The question for WSeS (P-6m2) is at which biaxial strain in the (0001) plane its volume per atom reaches 19.397 Å³, within 0.030 Å³. We answer it with rev-vdW-DF2 calculations in VASP. We can run the calculation at -1, -0.5, 0, +0.5 and +1 %, but not at settings between these values.

A first run at -0.5 % yields 19.094 Å³.

Our current value was too low. Physics helps here: stretching a crystal usually gives it more volume. That fixes the side of the next setting, +0.5 %, and the run there gave 19.401 Å³. That meets the target of 19.397 Å³ within the tolerance, which ends the search after two runs.